I searched for the biaxial strain in the (0001) plane at which the minimum direct gap of SiGe3O8 (R-3) comes to 3.858 eV, with a tolerance of 0.050 eV, running GLLB-SC in GPAW 26.7.0. All geometries had been relaxed with PBEsol before I ran these calculations. My runs are limited to -2.4, -1.2, 0, +1.2 and +2.4 %, with nothing in between.

At 0 % the first calculation gives 3.485 eV. That falls short of the target. With only one run the direction is unknown, so I checked +2.4 %, which gives 2.883 eV. Fitting a straight line to the last two points puts the target near −1.5 %, so I ran the closest available setting, −1.2 %, and got 3.659 eV. Linearly, the last two runs point to about −2.1 %. I used −2.4 %, the nearest available setting, which comes out at 3.838 eV. That meets the target within the tolerance, after four runs.